This search goes through 12 crystals of space group P3m1 that contain phosphorus to find one with a transverse speed of sound of 4.315 km/s, within 0.090 km/s. The transverse speed of sound is calculated with PET-MAD-S 1.6 in UPET 0.3.1, one candidate at a time. From earlier calculations we already know the volume per atom of each candidate. The table lists them.

\begin{tabular}{lr}
\hline
candidate & volume per atom (Å³) \\
\hline
Al3Ga3PN5 & 12.101 \\
K2Ge2SbP & 28.574 \\
B4Sb2AsP & 15.362 \\
In3AsPN & 22.897 \\
AlGa3P2N2 & 15.586 \\
K2Pb2SbP & 34.491 \\
GaIn5SbP5 & 26.143 \\
ScAlP2 & 23.385 \\
Al3Ga3AsP5 & 20.814 \\
K2Sn2SbP & 32.965 \\
Al2InAsP4 & 22.226 \\
Al4In2PN5 & 13.424 \\
\hline
\end{tabular}

Since earlier results for crystals of space group P3m1 that contain phosphorus show that a larger volume per atom mostly comes with a lower transverse speed of sound, the volume per atom gives us a hint about where to look. We begin with K2Sn2SbP. Its calculated transverse speed of sound is 2.101 km/s. This is too low, so a crystal with a smaller volume per atom is taken next: B4Sb2AsP, with 15.362 Å³. It gives 4.377 km/s. That value is close enough to the target of 4.315 km/s, and this crystal is the one the search was after. It took two runs.